The task is to find which of 10 sheets that contain lead has a minimum direct gap of 1.220 eV, within 0.030 eV. The minimum direct gap is calculated for one candidate at a time, with LDA in VASP 6.6.1. The mean nearest-neighbour distance of every candidate is known from earlier calculations. It is listed below.

| candidate | form | mean nearest-neighbour distance (Å) |
|---|---|---|
| PbSe | parallel, Pb over Se | 2.7729 |
| PbS | single layer | 2.6629 |
| CdPbTe2 | 3 layers | 2.8394 |
| ZnPbTe2 | 2 layers | 2.7140 |
| MgPb2O3 | single layer | 2.0726 |
| PbSb2Te2Se2 | single layer | 2.9185 |
| TiPbBr6 | single layer | 2.5424 |
| PbBi2Te4 | single layer | 3.0904 |
| PbTe | single layer | 2.9791 |
| GeSnPb2S4 | single layer | 2.5594 |

The candidates are sheets that contain lead. For such sheets that contain lead, earlier results link a larger mean nearest-neighbour distance with a smaller minimum direct gap in most cases. The choice relies on this link.

1. The search starts with MgPb2O3. The result is 2.733 eV.
2. Too high. The next pick is PbSe, whose mean nearest-neighbour distance is larger, at 2.7729 Å. The result is 0.904 eV.
3. A straight line through the last two results puts the target at a mean nearest-neighbour distance of about 2.6519 Å. Of the remaining candidates, PbS comes nearest, at 2.6629 Å. It gives 1.467 eV.
4. The last two results suggest, on a straight line, a mean nearest-neighbour distance of about 2.7112 Å. The nearest candidate still open is ZnPbTe2 (2.7140 Å). Its result is 1.227 eV.

It matches the target of 1.220 eV. The search stops after four runs.